Crystals of space group Pmma that contain silicon: a search by mean nearest-neighbour distance

Which of these 9 crystals of space group Pmma that contain silicon has a mean nearest-neighbour distance of 2.62 Å, within 0.04 Å? We calculate the mean nearest-neighbour distance for one candidate at a time, using MACE-MPA-0 in MACE. Here is the mean atomic mass of each candidate, which is already known:

| candidate | mean atomic mass (u) |
|---|---|
| PdPt3SiGe | 132 |
| Ni3PdSiGe | 64 |
| ScVSi2 | 38 |
| ZrHfSi4 | 64 |
| SiC | 20 |
| ZrSiO4 | 31 |
| HfTa3Si4 | 104 |
| HfSiO4 | 45 |
| TiSiO4 | 23 |

We can use a trend seen in earlier results for crystals of space group Pmma that contain silicon. Those with a higher mean atomic mass mostly have a larger mean nearest-neighbour distance, which tells us where to look.

First we calculate TiSiO4 and get a mean nearest-neighbour distance of 1.69 Å. Since the result is too low, the next candidate should have a higher mean atomic mass. We take HfTa3Si4 (104 u) and get 2.61 Å. That is the crystal we wanted. The search ends here.